# Search over pressure for a target band gap of KLiNb2O6 (R32)

Which pressure gives KLiNb2O6 (R32) a band gap of 3.996 eV, to within 0.020 eV? This is determined by calculations with HSE06@PBE in GPAW 26.7.0. The crystal structures had been relaxed beforehand with PBEsol. Calculations are limited to 0, 4, 8 and 16 GPa.

The first run, at 8 GPa, gives 3.945 eV. This is below the target. One run does not show which way to go, so a second run is made at 16 GPa. It gives 4.029 eV. The search ends without a match. Interpolating linearly between 8 GPa and 16 GPa puts 3.996 eV near 12.9 GPa, but no available setting lies there. 16 GPa comes closest, at 4.029 eV.